### A search of films with (110) faces for a given electron affinity

Out of 8 films with (110) faces, I looked for one with an electron affinity of 4.32 eV, within 0.09 eV. Each candidate was calculated in turn using rev-vdW-DF2 in VASP. The crystal structures had already been relaxed with PBEsol before these calculations were done.

Earlier calculations give the band gap for every candidate, as shown in the following table.

| candidate | crystal structure | film | band gap (eV) |
|---|---|---|---|
| Si(110) | diamond | 7.7 Å, H-capped | 1.23 |
| ZnSe(110) | zinc blende | 17.9 Å | 1.53 |
| GaP(110) | – | 10 Å, P at the surface | 0.92 |
| YAl2N3(110) | Cmc2_1 | 10.0 Å | 1.81 |
| KH(110) | rock salt | 4.0 Å | 2.22 |
| GaAs(110) | zinc blende | 8.0 Å | 0.93 |
| ZnSnP2(110) | I-42d | 8.0 Å | 0.64 |
| Pb2TeS(110) | P4/mmm | 12.6 Å | 0.52 |

Earlier results for films with (110) faces show that those with a larger band gap mostly have a smaller electron affinity, and this was used to guide the choice of candidates.

First, KH(110) was calculated, and the result is 1.40 eV. The result falls short of the target, so ZnSnP2(110) was chosen for its smaller band gap (0.64 eV). It gives 4.67 eV. Based on a straight line through the last two results, the band gap needed is about 0.81 eV. The closest remaining candidate is GaP(110) (0.92 eV), giving 4.55 eV. The last two results give a linear estimate of about 1.46 eV for the band gap. Among those left, ZnSe(110) comes nearest at 1.53 eV, and its result is 4.26 eV. This lies close enough to the target of 4.32 eV, so the search ended with this crystal after four runs.